The question here is which of 12 crystals of space group I-4m2 has an elastic constant C44 of 40.3 GPa, within 7.0 GPa, where the elastic constant C44 is calculated with PET-OMat-S in UPET 0.3.1 one candidate at a time.

Earlier calculations already give the volume per atom of each candidate, as listed in the table below.

```
candidate   volume per atom (Å³)
Si6GeC7                    10.71
MgCdNi4O8                  10.90
Ga2InBi2P                  30.94
LaCoCuSi2                  16.64
ZrPtRuSi2                  15.84
Si2GeC3                    11.02
Al3Sb2As                   27.88
ZnCd2Te2Se                 31.86
In3Sb2P                    32.98
GaIn2Bi3                   38.16
SiGe9                      23.53
Ga2InAs2P                  24.60
```

To pick candidates, we rely on what earlier results for crystals of space group I-4m2 show: those with a larger volume per atom mostly have a lower elastic constant C44. Starting with ZnCd2Te2Se, the elastic constant C44 is 21.9 GPa. Below target. The next choice is Ga2InBi2P, with a smaller volume per atom of 30.94 Å³. Its result is 22.9 GPa. Below target. A candidate with a smaller volume per atom is taken: Al3Sb2As, volume per atom = 27.88 Å³, giving 40.2 GPa. That meets the target: Al3Sb2As gives 40.2 GPa, after three runs in total.